At which share of O replaced by N does the lattice parameter c of Ta2O5 (Cmmm) come to 3.884 Å? The tolerance is 0.002 Å. To answer this, I ran MACE-MPA-0 calculations in MACE. The calculations can only be done at 0, 5, 10 and 20 %.

At 20 %, the first run gives 3.929 Å.

A value above the target at the end of the range leaves only one direction open. The run with 5 % comes next and gives 3.891 Å.

The last two runs define a straight line. This line reaches the target at roughly 2.2 %. The run at the nearest setting, 0 %, gives 3.883 Å.

This value is close enough to 3.884 Å. No further runs are needed.

All runs are collected in the following table. They appear in the order in which they were done.

| share replaced (%) | c (Å) |
|---|---|
| 20 | 3.929 |
| 5 | 3.891 |
| 0 | 3.883 |